Target for Al2Ga3InSb6 (P31m): a minimum direct gap of 0.757 eV, within 0.020 eV. I change the biaxial strain in the (0001) plane and calculate each setting with HSE03 in VASP. The structures are not relaxed at this level. I took them from a PBEsol relaxation done beforehand. I can only run the calculations at -2.4, -1.2, 0 and +1.2 %.

First setting tried: 0 %. Result: 0.514 eV.
That falls short of the target. I needed a second point to see the direction and took +1.2 %: 0.371 eV.
Drawing a straight line through the last two points puts the target near −2.0 %. At −2.4 %, the nearest available, the result is 0.747 eV.
Good enough: the result is within tolerance, and I made three runs in total.